Sought: which of 12 crystals of three elements has an effective electron mass of 0.627 mₑ, within 0.030 mₑ. The effective electron mass is calculated with rev-vdW-DF2 in VASP 6.6.1, one candidate at a time.

Values of band gap from earlier calculations are given for each candidate in the table below.

```
candidate  structure  band gap (eV)
Ga4Se3S           Cm          0.849
SnPb3Br8       P-6m2          2.335
ScB5N6         P-62m          2.349
H2SO3             P1          5.239
Y2Ge2O5        P-3m1          0.632
GaTlO2          P4mm          0.416
WMoS4           Pmma          0.841
GeSn7O8           Cm          1.300
InBN2           Aem2          0.936
MoTeSe           R3m          0.660
SbSBr           Pnma          1.605
Sn2SeS        Pmc2_1          0.602
```

Among crystals of three elements, a larger band gap has mostly gone with a larger effective electron mass in earlier results. The choice is guided by this.

For InBN2, taken first, the effective electron mass is 0.484 mₑ. Below target, so the next candidate has a larger band gap: GeSn7O8 at 1.300 eV, giving 0.333 mₑ. For GeSn7O8, the result went the wrong way, contrary to expectation from the band gap. Other factors evidently play a part. The search is continued. To bring the result up, ScB5N6 is calculated next, with a larger band gap of 2.349 eV. It gives 0.655 mₑ. This crystal matches the target, so the search is stopped. Total: three runs.